# Searching sheets that contain selenium for a chosen band gap

Among 12 sheets that contain selenium, we looked for a crystal whose band gap came to 0.519 eV, to within 0.040 eV, running PBEsol+D3 in SIESTA 5.4.2 for one candidate at a time.

Here is the mean nearest-neighbour distance for each candidate, as known from earlier calculations.

| candidate | form | mean nearest-neighbour distance (Å) |
|---|---|---|
| Sn4Te3SeS4 | single layer | 2.7088 |
| In2TeSe | 2 layers | 2.7374 |
| Al2SeS | 2 layers | 2.3899 |
| Ga2SeS | single layer | 2.4038 |
| Ga5InTe5Se | single layer | 2.5654 |
| ZnBi2Se4 | 2 layers | 2.7738 |
| AlGa5Te5Se | single layer | 2.5290 |
| Bi2Sb2Te3Se3 | single layer | 2.9072 |
| Sb2Se3 | single layer | 2.7375 |
| BiSbSe3 | turned 180°, Se over Se | 2.8693 |
| SnSe2 | 2 layers | 2.7389 |
| Bi2Se3 | single layer | 2.9010 |

We relied on a trend from earlier results for sheets that contain selenium: a larger mean nearest-neighbour distance mostly came with a smaller band gap. We picked Sb2Se3 to start with, and it came out at 0.820 eV. It was too high, so we went for a crystal with a larger mean nearest-neighbour distance. That was ZnBi2Se4, at 2.7738 Å, and it came out at 0.493 eV. That matched the target of 0.519 eV, and the search ended after two runs.